Screening crystals of space group P4/mmm by mean nearest-neighbour distance

I looked for a crystal among 9 crystals of space group P4/mmm with a mean nearest-neighbour distance of 2.912 Å within 0.030 Å, calculating one candidate at a time with vdW-DF-C09 in SIESTA 5.4.2.

The mean atomic mass of each candidate is already known and is listed below.

```json
[
  {"candidate": "ZrHfSi2", "mean atomic mass (u)": 81.47},
  {"candidate": "Al3Cu2Rh", "mean atomic mass (u)": 51.82},
  {"candidate": "ZnCdO2", "mean atomic mass (u)": 52.45},
  {"candidate": "BaNb2SnO6", "mean atomic mass (u)": 53.78},
  {"candidate": "CdAg", "mean atomic mass (u)": 110.14},
  {"candidate": "GeSnTeS", "mean atomic mass (u)": 87.75},
  {"candidate": "TiAl2Bi3O9", "mean atomic mass (u)": 58.18},
  {"candidate": "CaPbSe2", "mean atomic mass (u)": 101.31},
  {"candidate": "Ga2InCu", "mean atomic mass (u)": 79.45}
]
```

In earlier results for crystals of space group P4/mmm, the mean nearest-neighbour distance was mostly larger where the mean atomic mass was higher. I took this as the guide for the search.

I started with Al3Cu2Rh. Its mean nearest-neighbour distance comes out as 2.578 Å.

Too low. I moved to a higher mean atomic mass with Ga2InCu (79.45 u), which gives 2.905 Å.

This crystal is the one being sought, so the search ends after two runs.